# Searching crystals that contain boron for a given minimum direct gap

Which of 11 crystals that contain boron has a minimum direct gap of 3.158 eV, within 0.090 eV? Candidates are calculated one by one with r2SCAN in the unnamed code.

For each candidate, earlier calculations have already given the formation energy:

```
candidate	formation energy (eV/atom)
LiAgB2S4 (I-4)	-0.640
B2PN (Pmn2_1)	-0.357
B4C (R-3m)	-0.071
BP (wurtzite)	-0.471
LiAgB2Se4 (I-4)	-0.397
GaCu2BS4 (I-42m)	-0.558
YInB2N4 (Cm)	-0.567
Ca3LiMgB3N6 (R-3m)	-1.242
AlIn4BN6 (P3m1)	-0.172
Al3B2AsP4 (R3m)	-0.286
InBO3 (R-3c)	-2.287
```

The choice rests on earlier results for crystals that contain boron. There, the minimum direct gap is mostly smaller where the formation energy is higher. A first run on LiAgB2Se4 returns a minimum direct gap of 2.464 eV. Too low. A crystal with a lower formation energy comes next: LiAgB2S4, at -0.640 eV/atom. It gives 2.834 eV. The last result is below the target, so the search moves to a lower formation energy. Ca3LiMgB3N6, with -1.242 eV/atom, gives 3.215 eV. The search ends here, after three runs. This crystal is the one sought.